Here the question is which of 12 crystals that contain magnesium gives a band gap of 2.046 eV. A deviation of 0.100 eV is allowed. The band gap is calculated candidate by candidate, using LDA in Quantum ESPRESSO. No calculation is needed for the mean atomic mass. It is known for every candidate, as listed.

```
candidate                  mean atomic mass (u)
Mg2SiGeN4 (Pc)                               26
Ca2MgSO6 (Fm-3m)                             23
MgZn3CdS5 (R3m)                              49
MgGeAs2 (I-42d)                              62
SrMg2As2 (P-3m1)                             57
MgZn2CdO4 (P3m1)                             41
Mg2Cu2AsP (P-6m2)                            47
Rb2MgZnH6 (Fm-3m)                            27
RbMgH3 (cubic perovskite)                    23
SrMg4Zr (P-6m2)                              46
Mg2PbPBr3 (P4/mmm)                           75
MgC2 (C2/m)                                  16
```

For crystals that contain magnesium, earlier results link two properties. When the mean atomic mass is higher, the band gap is mostly smaller. The search follows this trend.

SrMg4Zr is calculated first. The result is 0.000 eV. The value is too low. The next crystal, MgC2, has a lower mean atomic mass: 16 u. It gives 2.047 eV. The value lies within the tolerance. The crystal we wanted has been found.